## Adjusting biaxial strain in the (001) plane to reach a set in-plane stress for TaCo3Ru3W (P4mm)

Task: find the biaxial strain in the (001) plane at which the in-plane stress of TaCo3Ru3W (P4mm) reaches -7.2 GPa, within 0.6 GPa. Calculations use revTPSS in VASP. Calculations are restricted to the settings -1.5, -0.75, +0.75 and +1.5 %.

Starting at +0.75 %, the result is 3.0 GPa. The result so far is too high, and more stretching needs more tensile stress. On that basis the search continues with -1.5 %, which returns -7.1 GPa. The search ends here, since the result is close enough to the target. Total: two runs.